# Screening of crystals that contain rhodium by Fermi velocity

Which of 12 crystals that contain rhodium has a Fermi velocity of 2.04 ×10⁵ m/s, within 0.10 ×10⁵ m/s? Candidates were calculated one at a time with PW91 in FLEUR. Before these calculations, the structures had been relaxed with PBE.

Known values of the mean atomic mass for the candidates were as follows:

```
candidate,mean atomic mass (u)
HfRh3 (Cu3Au type),121.8
RhRu3 (R-3m),101.5
Cu2Rh (I4/mmm),76.7
Rh2Ir (CdI2 type),132.7
Co2Rh (CdI2 type),73.6
CoRh (WC type),80.9
FeNi2Rh (P3m1),69.0
Co3Rh (R-3m),69.9
Cu3Rh (R-3m),73.4
AuRhSn2 (P-3m1),134.3
ZnRhIrGe (F-43m),108.3
Al2RhIr (Heusler),87.3
```

The candidates were ordered using earlier results for crystals that contain rhodium: in those, a higher mean atomic mass mostly meant a higher Fermi velocity.

1. The search began with Co3Rh, which gave 2.92 ×10⁵ m/s.
2. Being too high, the result pointed to a lower mean atomic mass. FeNi2Rh (69.0 u) was calculated next and gave 2.09 ×10⁵ m/s.

That result was within the tolerance, and the search among the crystals ended with this one.